We want the biaxial strain in the (0001) plane at which the volume per atom of Si4SnC5 (P3m1) reaches 11.33 Å³, within 0.03 Å³, and we find it with PBEsol calculations in Quantum ESPRESSO 7.5. We can only run calculations at -0.8, 0, +0.8 and +1.6 %, so those are the settings we have to work with.

Our first try is at 0 %, and it comes out at 11.40 Å³.

Right now we are too high. Here the physics helps: stretching a crystal usually gives it more volume. That points us to -0.8 %, which gives 11.24 Å³. The results for the neighbouring settings -0.8 % and 0 % straddle 11.33 Å³, but neither comes within the tolerance. 0 % is the closer of the two and gives 11.40 Å³. Joining the two results with a straight line, we reach 11.33 Å³ at about -0.35 %.